## How to pick, from crystals of three elements, a crystal with a given mean nearest-neighbour distance

The task is to pick out, from 11 crystals of three elements, one that has a mean nearest-neighbour distance of 2.554 Å within 0.030 Å. We calculate the mean nearest-neighbour distance for a single candidate at a time with PET-OMat-S, run in UPET 0.3.1.

We already know the mean atomic mass for all candidates, and it is listed below.

| candidate | structure | mean atomic mass (u) |
|---|---|---|
| CaGa2Sb2 | R-3m | 85 |
| Ti2CuMo | P4/mmm | 64 |
| ZrPdSi2 | Pmc2_1 | 63 |
| MgHgS2 | P4/mmm | 72 |
| Nb2CN | Pmmn | 53 |
| HfTiC2 | R-3m | 63 |
| PtWSi | half-Heusler | 136 |
| Si5P6O25 | R-3 | 20 |
| K3NaH4 | Pmmm | 18 |
| Ni3PtGe4 | R3 | 83 |
| GaBP2 | R3m | 36 |

We can let earlier results guide the search. Among crystals of three elements, those with a higher mean atomic mass have mostly also shown a larger mean nearest-neighbour distance. To get started, we calculate CaGa2Sb2 and obtain 2.741 Å. To bring the value down toward the target, we pick a crystal with a lower mean atomic mass, namely Ti2CuMo with 64 u. It yields 2.700 Å. The result is too high. Following our rule, we turn to Nb2CN, which has a lower mean atomic mass of 53 u, and obtain 2.195 Å. Since the result is too low, the next candidate should have a higher mean atomic mass. ZrPdSi2, at 63 u, gives 2.535 Å. This crystal therefore meets the target of 2.554 Å within the tolerance, and the search stops after four runs.